For Bi5SbTe9 (Cm), the aim was to find the share of Te replaced by S at which the mean nearest-neighbour distance came to 2.763 Å, to within 0.010 Å. This was done by calculations with r2SCAN+D3(BJ), using VASP 6.6.1. Calculations could be performed at 0, 11.1, 55.6, 77.8 and 100 %, and at these settings alone.

A first run was made at 55.6 %. It gave 2.821 Å.

As the result lay above the target and the direction was not yet known, a second run was made at 77.8 %. This gave 2.769 Å. It fell within the tolerance, so the search stopped at this point.